### The biaxial strain in the (0001) plane that gives SiGe (P6_3mc) a chosen mean nearest-neighbour distance

For SiGe (P6_3mc), the mean nearest-neighbour distance depends on biaxial strain in the (0001) plane. The aim is a value of 2.3490 Å, within 0.0030 Å. The calculations are done with LDA in CP2K 2026.2. The settings at which a calculation may be performed are restricted to -4.5, -3, -1.5 and 0 %.

At 0 %, the first run yields 2.3671 Å.

So far the result was too high. It is known that stretching a crystal usually moves its atoms apart. That pointed to -1.5 % as the next setting. The run gave 2.3477 Å.

The target is 2.3490 Å, and this is within the tolerance. We stop here.